The question is which share of Li replaced by Na brings the volume per atom of Li2NbSbO6 (R3) to 12.09 Å³, within 0.07 Å³. Calculations with PBE in the unnamed plane-wave code answer it. The available settings are 0, 25, 50, 75 and 100 %. No others can be run.

The first run, at 75 %, gives 11.79 Å³. The value is too low, and one run gives no direction. So the next run is at 25 %. It gives 11.15 Å³. The linear estimate from the last two runs is about 98 %. The closest setting on offer is 100 %. The result is 12.05 Å³. The result lies within the tolerance. No further runs are needed.